Runs with LAK in VASP 6.6.1 are to find the share of Be replaced by Cd at which the volume per atom of BeSe (zinc blende) is 30.494 Å³, within 0.600 Å³. Runs are possible only at 0, 25, 50, 75 and 100 %.

The first setting, 75 %, gives 26.723 Å³. The result is too low. To find the direction, a run at 50 % follows: 23.438 Å³. The last step moved away from the target, so 100 %, on the other side, is tried. It gives 30.263 Å³. This is within tolerance, and the search ends after three runs.